Using MACE-MPA-0 in MACE, we look for the biaxial strain in the (11-20) plane at which the volume per atom of MgSe (wurtzite) equals 27.6 Å³ to within 0.1 Å³. We can run the calculation at 0, +1.5, +3 and +4.5 %, and at no other setting.

Our starting point is 0 %, which gives 27.1 Å³.
The result so far is too low, and stretching a crystal usually gives it more volume. On that basis the search continues with +1.5 %, which returns 27.6 Å³.
With this result inside the tolerance, the search is complete. It took two runs in total.